**Setting the biaxial strain in the (111) plane for a given density of ZrCu (CsCl type)**

The question is at which biaxial strain in the (111) plane the density of ZrCu (CsCl type) reaches 7.516 g/cm³, within 0.020 g/cm³. It is answered by SevenNet-0 calculations in SevenNet. Runs can be performed at the following settings only: -3, -1.5, 0, +1.5 and +3 %.

At 0 %, a value of 7.329 g/cm³ is found in the first run. Because stretching a crystal usually lowers its density, a value that is too low indicates on which side the next setting should lie. The setting -1.5 % was taken and yielded 7.424 g/cm³. From a straight line through the last two results, the target is expected near -3.0 %. The run is made at -3 % and gives 7.519 g/cm³. The target of 7.516 g/cm³ is reached within the tolerance. No further settings were tried.